The task was to set the biaxial strain in the (0001) plane so that Ge3Sn3N8 (P-6) had a minimum direct gap of 0.39 eV, within 0.03 eV. Calculations with PBE in GPAW answered it. We could run the calculations at -2.4, -1.2, 0, +1.2 and +2.4 % and at no other settings.

The first run was at 0 %. It gave 0.57 eV.

This was too high. With one run only, the direction was unknown. A run at -1.2 % gave 0.69 eV.

The direction was wrong. We tried +2.4 % instead, on the opposite side. The value was 0.20 eV.

A straight line through the last two runs reached the target at about +1.0 %. The nearest available setting was +1.2 %. It gave 0.40 eV.

That met the tolerance. The search was over after four runs.